# Target elastic constant C44 within a set of crystals of three elements

Which of 14 crystals of three elements has an elastic constant C44 of 38.9 GPa, within 4.0 GPa? We calculate the elastic constant C44 for one candidate at a time, with PET-OMat-S in UPET.

The mean nearest-neighbour distance of each candidate is known from earlier calculations:

```
candidate,mean nearest-neighbour distance (Å)
Ta2NbC3 (P-62c),2.147
CrWP2 (P3m1),2.380
ScAlBi2 (R3m),2.821
ThGa2Ru2 (I4/mmm),2.629
Mo3SiC4 (P-43m),1.948
In2Ni3Cu (P-6m2),2.545
SiGe3Sn2 (P3m1),2.549
MgZnO2 (I-42d),1.994
Cr4C3N (Pm-3m),2.044
Ga3InSb4 (P-43m),2.725
CoNi4Si10 (R-3m),2.322
Al2TeS2 (I4_1md),2.354
BeHgS2 (R3m),2.214
Be4HgTe5 (I-4),2.497
```

Earlier results show that for crystals of three elements the mean nearest-neighbour distance and the elastic constant C44 mostly move in opposite directions: a larger mean nearest-neighbour distance, a lower elastic constant C44. The choice follows this rule. Cr4C3N comes first and gives 97.9 GPa. Since the value is too high, we pick Al2TeS2, whose mean nearest-neighbour distance is larger at 2.354 Å. The result is 17.4 GPa. A straight line through the last two results meets the target at a mean nearest-neighbour distance of about 2.271 Å, so we calculate CoNi4Si10, the nearest remaining at 2.322 Å, and get 40.8 GPa. With the target, 38.9 GPa, met, this is the crystal sought. The search ends after three runs.